For Ge3N4 (P31c), the biaxial strain in the (10-10) plane is sought at which the density comes to 5.36 g/cm³, with a tolerance of 0.01 g/cm³. Each run is a PET-OMAD-S calculation in UPET. Calculations are available only at -2, -1, 0, +1 and +2 %.

The initial run is made at 0 % and gives 5.22 g/cm³.

It is known that stretching a crystal usually lowers its density. Given a result that is too low, the search continued with −1 %, which gave 5.29 g/cm³.

A straight line through the previous two results crosses the target at about −2.0 %. Taking the nearest available setting, −2 %, yields 5.36 g/cm³.

This lies within the tolerance, and the search ends after three runs.